The share of Zn replaced by Cd that brings the lattice parameter c of Zn2SeS (R3m) to 7.162 Å ± 0.020 Å is sought, using Stillinger-Weber in LAMMPS 22 Jul 2025. Runs are possible only at 0, 25, 50 and 75 %.

The search begins at 25 %, with a result of 6.932 Å.

The result falls short of the target. A second run at 75 %, to find the direction, gives 7.157 Å.

That meets the target within the tolerance. The search stops here after two runs.